## Minimum direct gap of Ta2O5 (Pmm2) as a function of biaxial strain in the (001) plane

Target for Ta2O5 (Pmm2): minimum direct gap of 2.751 eV, tolerance 0.010 eV. The setting varied is biaxial strain in the (001) plane. Calculations use PBE in VASP 6.6.1. Only -2, -1, 0, +1 and +2 % are open for calculation.

First run at 0 % gives 2.662 eV. Result too low, direction unknown. At +1 %: 2.587 eV. Drawing a line through the last two results gives about -1.2 %. At -1 % the result is 2.718 eV. Still short of the target. Further on, at -2 %: 2.756 eV. That meets the target of 2.751 eV within tolerance. Search closed after four runs. Interpolated setting for exactly 2.751 eV: about -1.87 %.